## Which of the films with (010) faces has the wanted electron affinity

Which of 11 films with (010) faces has an electron affinity of 2.85 eV, within 0.07 eV? The electron affinity is calculated for one candidate at a time. The calculations use PBEsol in VASP. The band gap of every candidate is known from earlier calculations. Here they are.

```
candidate,crystal structure,film,band gap (eV)
InAlN2(010),Cm,5.0 Å,0.8
In2SbAs(010),Cm,6.7 Å,0.2
Sc4AlN5(010),Immm,6.7 Å,0.3
MgZn2CdS4(010),Cm,5.9 Å,2.6
SrCaCd4Sb4(010),C2/m,9.4 Å,0.7
GaIn2BiSb2(010),Imm2,9.2 Å,0.2
Na2CdSnSe4(010),C2/m,8.0 Å,1.5
ScAlInN3(010),Imm2,8.9 Å,1.6
LaAsTe(010),Pnma,4.1 Å,0.4
AlGa2As2P(010),Cm,5.9 Å,0.2
AlBN2(010),Cm,6.7 Å,2.1
```

Earlier results for films with (010) faces show a trend. Those with a larger band gap mostly have a smaller electron affinity. This guides the choice.

1. Start with LaAsTe(010). The calculation gives 4.54 eV.
2. This lies above the target. A larger band gap should help. AlBN2(010) is taken next, with a band gap of 2.1 eV. The result is 2.83 eV.

The search ends here. This crystal is the one sought.